Aim: find among 8 crystals that contain barium one whose effective hole mass is 0.329 mₑ, within 0.020 mₑ. Candidates are run one by one with GLLB-SC in GPAW. These runs used structures relaxed previously with PBEsol. From earlier work, the band gap of each candidate is as follows.

```json
[
  {"candidate": "BaO", "structure": "rock salt", "band gap (eV)": 4.43},
  {"candidate": "BaZn2P2", "structure": "P-3m1", "band gap (eV)": 1.19},
  {"candidate": "BaMg2As2", "structure": "P-3m1", "band gap (eV)": 2.29},
  {"candidate": "Ba4TeS3", "structure": "Pm-3m", "band gap (eV)": 3.62},
  {"candidate": "BaTi2PbO6", "structure": "Pmm2", "band gap (eV)": 3.31},
  {"candidate": "BaMg2Sb2", "structure": "P-3m1", "band gap (eV)": 1.80},
  {"candidate": "BaLiGaP2", "structure": "I-4m2", "band gap (eV)": 1.37},
  {"candidate": "BaMg2Bi2", "structure": "P-3m1", "band gap (eV)": 1.54}
]
```

Among crystals that contain barium, a larger band gap has mostly gone with a larger effective hole mass in earlier results. The search uses this as a guide.

The calculation for BaMg2Bi2, the first candidate, gives 0.174 mₑ. As the result is below the target, the next candidate should have a larger band gap. BaMg2As2, at 2.29 eV, comes out at 0.331 mₑ. That matches the target of 0.329 mₑ. Search closed after two runs.